Dependence of the volume per atom of Fe2Co6NiSi3 (I4/mmm) on the strain along [100] under uniaxial stress

The aim here is to find the strain along [100] under uniaxial stress that gives Fe2Co6NiSi3 (I4/mmm) a volume per atom of 10.518 Å³ within 0.006 Å³. All calculations were done with PBEsol in VASP 6.6.1. Only -2, -1, 0, +1 and +2 % can be used as settings.

Starting at 0 %, I obtain 10.540 Å³. I found the value to be too high. As stretching a crystal usually gives it more volume, the next setting to try was -2 %, and it gave 10.495 Å³. A straight line through the last two runs reaches the target at about -1.0 %. The nearest available setting is -1 %, which gives 10.516 Å³. This meets the target: at -1 %, the value is 10.516 Å³.